**Dependence of the maximum zone-centre phonon frequency without LO shift of AlMo (Cmmm) on strain along [100] under uniaxial stress**

Using PBEsol in CP2K 2026.2, we search for the strain along [100] under uniaxial stress at which AlMo (Cmmm) has a maximum zone-centre phonon frequency without LO shift of 356 cm⁻¹, to within 1 cm⁻¹. Calculations are available only at 0, +1.5, +3 and +4.5 %.

Starting at 0 %, we obtain 365 cm⁻¹. Because the first run, at the end of the range, produced a value above the target, the search continued on the only side left. The run at +1.5 % gave 362 cm⁻¹. Drawing a straight line through the last two results gives about +4.5 % for the target. At +4.5 %, the nearest setting available, the result is 356 cm⁻¹. The search ends at +4.5 %, where the result, 356 cm⁻¹, agrees with 356 cm⁻¹ within the tolerance.